## Search over biaxial strain in the (001) plane for a chosen lattice thermal conductivity at 300 K of SrCl2 (fluorite)

Question: at which biaxial strain in the (001) plane does the lattice thermal conductivity at 300 K of SrCl2 (fluorite) reach 4.3 W/(m K), within 0.1 W/(m K)? Answered with PET-MAD-S 1.6+D3(BJ) calculations in UPET. Only the settings -4.5, -3, -1.5 and 0 % are open for runs.

Run 1 at 0 % yields 3.0 W/(m K). The first run used a setting at one end of the available range, and its value came out too low. Only settings on one side remain, so the next run uses -1.5 %. It gives 3.7 W/(m K). The last two points put the target near -2.8 % on a straight line. Run at -3 %, the nearest available, gives 4.3 W/(m K). This meets the target within the tolerance, and no further runs are needed.